## Solution: choosing the biaxial strain in the (001) plane that gives LaAlO3 (cubic perovskite) its wanted minimum direct gap

Problem: at which biaxial strain in the (001) plane does the minimum direct gap of LaAlO3 (cubic perovskite) reach 3.345 eV, within 0.020 eV? Calculations with PBE+D3 in ABINIT 10.8.3 answer this. The crystal structures were relaxed beforehand with another method, PBEsol. Runs can be done only at -2.25, -1.5, -0.75 and 0 %.

To begin, 0 % is tried, giving 3.641 eV. At the outermost setting the value was already too high. The remaining settings therefore all lie on one side, and −1.5 % comes next, giving 3.439 eV.

Next comes −2.25 %, the available setting nearest to −2.20 %, where a straight line through the last two runs reaches the target. It gives 3.336 eV. The search therefore ends here, after three runs, with a result close enough to 3.345 eV.